For Pb2SeS (R-3m), the biaxial strain in the (0001) plane giving a maximum zone-centre phonon frequency without LO shift of 183.9 cm⁻¹ within 0.4 cm⁻¹ is located with PBE calculations in VASP 6.6.1. Calculations are available only at -1.5, -0.75, 0, +0.75 and +1.5 %.

Starting at 0 %, the result is 181.8 cm⁻¹.

This falls short of the target, and a single point does not show which way to move. A run at −0.75 % gives 184.0 cm⁻¹.

This lies within tolerance, so the search stops after two runs.